Here the question is which of 11 crystals of four elements reaches a maximum zone-centre phonon frequency without LO shift of 758.74 cm⁻¹, within 10.00 cm⁻¹. The candidates are calculated with PET-MAD-S 1.6 in UPET, one at a time.

The following table lists the candidates together with their mean atomic mass, which is already known.

\begin{tabular}{lrr}
\hline
candidate & structure & mean atomic mass (u) \\
\hline
Zn3Cd3Se2S4 & P3m1 & 68 \\
Al3Ga3AsP5 & Pmm2 & 43 \\
LiCu4As2P & P4/mmm & 55 \\
Zn3Hg3Te4Se2 & P3m1 & 122 \\
MgZn2Cd3S6 & P3m1 & 57 \\
In2BAsP2 & Cm & 63 \\
Al8Cu2PtRu & C222 & 53 \\
Al5Ga2AsN8 & P-42m & 29 \\
Ca2Y2P2C & P-6m2 & 47 \\
In5SbAs2P2 & Imm2 & 91 \\
CdCu3SeS3 & Amm2 & 60 \\
\hline
\end{tabular}

Among crystals of four elements, earlier results show a general pattern: where the mean atomic mass is higher, the maximum zone-centre phonon frequency without LO shift is mostly lower. This helps guide the search.

For the first candidate, Al8Cu2PtRu, the maximum zone-centre phonon frequency without LO shift is 353.31 cm⁻¹.

Below the target: a lower mean atomic mass is needed, and Al5Ga2AsN8, at 29 u, gives 763.24 cm⁻¹.

Since the result lies within the tolerance of the target, this is the crystal we were searching for.